The question was at which biaxial strain in the (110) plane the density of K2PtH6 (Fm-3m) reaches 3.25 g/cm³, within 0.01 g/cm³. It was answered by calculations with PBE in VASP. The settings at which runs are possible are limited to -1.2, 0, +1.2 and +2.4 %.

At 0 %, the first run gave 3.35 g/cm³. So far the value is too high. The next setting, +1.2 %, was picked on the side indicated by the fact that stretching a crystal usually lowers its density, and it gave 3.30 g/cm³. A straight line through the last two results gives about +2.4 % for the target. The nearest available setting is +2.4 %, which gave 3.25 g/cm³. The target of 3.25 g/cm³ is met within the tolerance, so no further runs were needed.